# Search over biaxial strain in the (001) plane for a target strain normal to the plane in AlGa3SbAs2P (Pm)

The question is at which biaxial strain in the (001) plane the strain normal to the plane of AlGa3SbAs2P (Pm) reaches −0.751 %, within 0.090 %. Calculations with PBEsol in VASP 6.6.1 answer it. Runs are available only at -1.5, -0.75, +0.75 and +1.5 %.

Starting at −0.75 %, the calculation gives 0.447 %.

The last result was too high. The next setting was chosen on the side indicated by a known effect. That effect is that a crystal that is stretched in a plane usually gets thinner across it. With +1.5 %, the value is −0.794 %.

No further runs are needed. The tolerance is met.